Which of 11 crystals that contain selenium has a minimum direct gap of 0.26 eV, to within 0.04 eV? To answer this, the minimum direct gap is calculated with optB88-vdW in CP2K 2026.2 for one candidate at a time.

The table below lists the volume per atom of each candidate, taken from earlier calculations.

```
candidate    structure  volume per atom (Å³)
WTeSe           P6_3mc                 24.17
P2Se5             Fdd2                 28.90
BaMo2Se2O11     Cmc2_1                 15.71
ZrHfSe4          P-3m1                 25.65
Sn3Se2S4         P-3m1                 24.84
Ge2SeS          Pmc2_1                 23.96
WMoSe2S2          P3m1                 19.75
MoSe2              R3m                 21.53
Hf4TeSe7            Cm                 26.63
W3MoSe2S6         P3m1                 19.02
Zr3SeS5             R3                 23.15
```

Among crystals that contain selenium, a larger volume per atom has in earlier results mostly gone together with a smaller minimum direct gap. The search draws on this tendency. The first candidate is W3MoSe2S6, for which the minimum direct gap comes out as 0.96 eV. This result is too high, so a crystal with a larger volume per atom is taken next: Ge2SeS, with a volume per atom of 23.96 Å³. It gives 1.33 eV. With Ge2SeS, the result moves away from the target, in contrast to what the rule of thumb suggests. Since the volume per atom is clearly not decisive by itself, the search is continued. Since the value exceeds the target, the next candidate should have a larger volume per atom. The choice falls on P2Se5 (28.90 Å³), which gives 0.29 eV. This identifies the crystal sought, and the search concludes after three runs.